At what share of Hg replaced by Ag does ScZrHg6 (P-6m2) have a density of 11.579 g/cm³, within 0.200 g/cm³? PBEsol runs in the unnamed code are used to find out. Runs are possible only at 0, 16.7, 50, 83.3 and 100 %.

A first calculation at 83.3 % returns 9.919 g/cm³. Too low so far. With a single point the direction is unknown, so 100 % is tried next, giving 9.087 g/cm³. The last two results, joined by a straight line, point to about 50 %. At 50 %, the closest setting, the value is 11.473 g/cm³. Here the search ends, since the result is within the tolerance.

All runs described above are listed below in the order they were made.

```json
[
  {"share replaced (%)": 83.3, "density (g/cm³)": 9.919},
  {"share replaced (%)": 100, "density (g/cm³)": 9.087},
  {"share replaced (%)": 50, "density (g/cm³)": 11.473}
]
```